## On the biaxial strain in the (110) plane needed for a given density in Cu2HgGeS4 (I-42m)

For Cu2HgGeS4 (I-42m), the aim is a density of 5.36 g/cm³, within 0.01 g/cm³, and the biaxial strain in the (110) plane needed for it is sought through calculations with HSE06 in the unnamed code. Runs could be performed at -1, -0.5, 0, +0.5 and +1 % and at no other settings.

Starting at -1 %, the value obtained is 5.51 g/cm³.

The value so far was too high. Since stretching a crystal usually lowers its density, the next run moved to 0 %, which gave 5.44 g/cm³.

Drawing a straight line through the last two results puts the target near +1.14 %, so the next run is at +1 %, the closest setting available. It gives 5.37 g/cm³.

Since this is within the tolerance of the target value, the search was complete after three runs.